### Tuning the isotopically pure lattice thermal conductivity at 300 K of Be2C (antifluorite) through the biaxial strain in the (001) plane

The aim of this part of the work was to locate the biaxial strain in the (001) plane for which the isotopically pure lattice thermal conductivity at 300 K of Be2C (antifluorite) equals 74.85 W/(m K) within a tolerance of 3.00 W/(m K). The calculations were carried out with PET-OMat-S in UPET 0.3.1. Since runs are possible only at -3, -1.5, 0, +1.5 and +3 %, the answer is restricted to these values.

The search started from 0 %, which gives a value of 108.75 W/(m K).
The value is above the target, but a single point cannot reveal which way to move, so a further calculation at +1.5 % was performed. It gives 91.46 W/(m K).
From a linear estimate through the previous two runs, the target should lie at about +2.9 %. The closest setting that can be used is +3 %, and it gives 73.54 W/(m K).
This value lies within the tolerance, so the search was complete after three runs.